At which pressure does the shortest interatomic distance of YAl3 (R-3m) come to 2.696 Å, within 0.002 Å? We answer this with calculations using PBEsol in the unnamed plane-wave code. The settings available for the runs were -2, -1, 0, 0.3, 0.7, 1.5, 3, 5, 7.5 and 10 GPa, and no others.

At 0 GPa, the first calculation gives 2.726 Å. The value so far is too high. Since pressure usually brings the atoms closer together, the next setting should lie on the side that corrects this, so we try 0.7 GPa, which gives 2.723 Å. A linear estimate from the last two runs puts the target near 7.00 GPa, so we run at 7.5 GPa, the closest setting available, and get 2.696 Å. The result is within the tolerance, so the search is complete after three runs in total.